The question addressed by these PBEsol calculations in Quantum ESPRESSO is at which biaxial strain in the (0001) plane the elastic constant C33 of Zn2SeS (P3m1) equals 143 GPa, within a tolerance of 1 GPa. Runs can be performed at -0.8, 0, +0.8 and +1.6 %, and at no settings in between.

The search begins at 0 %, with a result of 137 GPa. This is too low, and a single run does not show which direction to go, so a second run is made at +1.6 %. It gives 127 GPa. From the last two runs, a linear estimate puts the target at about -0.96 %. The closest setting available is -0.8 %, and there the result is 143 GPa. The result lies within the tolerance, and the search is complete after three runs.